### Selection from crystals of three elements by minimum direct gap

Here the question is which of 13 crystals of three elements reaches a minimum direct gap of 0.953 eV within 0.200 eV, answered by calculating one candidate at a time with RPBE in SIESTA 5.4.2.

Each candidate's volume per atom has been obtained in earlier calculations. The values are summarised in the following table.

```
candidate,volume per atom (Å³)
Cd2TeS (R3m),32.4
ZrSiO4 (F-43m),24.1
SnSiO4 (Cmmm),10.6
SrTiO3 (Imma),12.5
Ga3SbP2 (Imm2),24.7
Al2GaSb3 (P3m1),31.2
Cd2SeS (P-4m2),28.5
KSbO2 (R-3m),17.9
CaPdF6 (R-3),14.9
SrSb2O6 (P-31m),15.9
Sc3Al2N5 (C2/m),10.6
ZrHfO4 (Pban),11.8
CdPb2Te3 (P-3m1),34.7
```

For crystals of three elements, earlier results indicate that the minimum direct gap is mostly smaller where the volume per atom is larger. This relation was used to choose candidates. To begin, ZrSiO4 is taken, giving a minimum direct gap of 5.281 eV. Too high. A crystal with a larger volume per atom is chosen, CdPb2Te3 (34.7 Å³), and gives 0.957 eV. Because this result lies within the tolerance, this crystal is the one sought, identified after two runs.